# Finding the pressure that gives TiNbGe2 (Cmmm) a chosen mean nearest-neighbour distance

This search uses r2SCAN in VASP 6.6.1 to find the pressure at which TiNbGe2 (Cmmm) reaches a mean nearest-neighbour distance of 2.613 Å within 0.002 Å. The calculations can only be run at the following settings: 0, 2.5, 5, 7.5 and 10 GPa.

We begin at 10 GPa and obtain 2.570 Å. The result so far is too low. Since pressure usually brings the atoms closer together, the next setting should lie on the side that corrects this, so we ran 7.5 GPa, which gave 2.580 Å.

Drawing a straight line through the last two results, we expect the target near −0.7 GPa. We take the closest setting we can, 0 GPa, and get 2.613 Å. That is close enough to the target of 2.613 Å, and no further runs were needed. In total the search took three runs.